Goal: a minimum optical phonon frequency of 131.10 cm⁻¹, to within 4.00 cm⁻¹. The candidates are 14 crystals of space group Pmm2. PET-OMat-S calculations in UPET 0.3.1 are run for one at a time. Earlier calculations give the bulk modulus of each candidate. The table lists them.

```
candidate	bulk modulus (GPa)
V2GeSnH2	125
TiTaSi2	123
Al8Co3Cu3Rh2	150
Fe4Ni2PdPt	148
FeCo2Ni	175
Sc2TiNbAg4	94
AlGa2InSb4	42
MnFeNiPd	145
NiPtW2	266
TiWO5	157
Ga4SbAs2N	63
TaCrN2	282
In4Sb2AsP	43
GaInSbN	60
```

A rule from earlier results applies to crystals of space group Pmm2. Those with a higher bulk modulus mostly have a higher minimum optical phonon frequency. So the bulk modulus guides the choice.

For Fe4Ni2PdPt, the first candidate, the calculation gives 98.98 cm⁻¹. Too low. We move to a higher bulk modulus and pick FeCo2Ni (175 GPa). The result is 132.48 cm⁻¹. With 132.48 cm⁻¹, FeCo2Ni meets the target. In total, two runs were made.